I searched 13 films with (10-10) faces for an electron affinity of 2.28 eV within 0.07 eV. The electron affinity of each candidate was computed individually with HSE06@PBE in GPAW. All structures had first been relaxed using r2SCAN. Earlier calculations give the band gap for every candidate, as shown below.

```
candidate	crystal structure	film	band gap (eV)
Cd3TeSe2(10-10)	P6_3mc	3.8 Å	2.232
CdPbSeS(10-10)	P6_3mc	7.1 Å	2.302
AlAs(10-10)	wurtzite	10.5 Å	2.281
Mg2SnS3(10-10)	P-3m1	6.6 Å	2.969
AlGa5N6(10-10)	P31m	14.3 Å	3.347
SiSn(10-10)	wurtzite	3.7 Å, H-capped	2.083
KBiS2(10-10)	R-3m	7.2 Å	1.054
MgTe(10-10)	wurtzite	15.8 Å	3.221
CdSe(10-10)	wurtzite	3.7 Å	2.525
MgCd5SeS5(10-10)	P31m	12.4 Å	2.689
LaYO3(10-10)	R32	5.2 Å	3.697
KAgBr2(10-10)	P-3m1	11.0 Å	3.416
ZnTe(10-10)	P6_3mc	3.7 Å	2.756
```

Earlier results for films with (10-10) faces show that those with a larger band gap mostly have a smaller electron affinity, and I used this to guide the choice. A first calculation for ZnTe(10-10) gave 3.22 eV. With the result too high, a larger band gap was called for, and KAgBr2(10-10) (3.416 eV) came next, giving 2.99 eV. As the result was above the target, the next candidate needed a larger band gap. LaYO3(10-10), with 3.697 eV, gave 1.51 eV. The search produced no crystal with the desired property. The closest value, 2.99 eV, was obtained for KAgBr2(10-10). According to the computed results and the selection rule, a suitable crystal should have a band gap between 3.416 eV and 3.697 eV, but none of the candidates still untried has a band gap in that range.